### Biaxial strain in the (001) plane needed for a chosen volume per atom in LaRh2As2 (P4/nmm)

At what biaxial strain in the (001) plane does the volume per atom of LaRh2As2 (P4/nmm) reach 18.466 Å³, within 0.020 Å³? Calculations with r2SCAN in VASP were used to find out. Calculations are available only at the following settings: -1.5, -0.75, 0, +0.75 and +1.5 %.

The first run, at 0 %, gives 18.594 Å³.
The value so far is too high. Since stretching a crystal usually gives it more volume, the next setting to try is -1.5 %, which gives 18.352 Å³.
From the last two runs, a linear estimate places the target at about -0.79 %. At -0.75 %, the closest available setting, the result is 18.471 Å³.
That meets the target within the tolerance, which ends the search after three runs.

All runs mentioned so far are collected in the following table, in the order they were carried out.

| strain (%) | volume per atom (Å³) |
|---|---|
| 0 | 18.594 |
| -1.5 | 18.352 |
| -0.75 | 18.471 |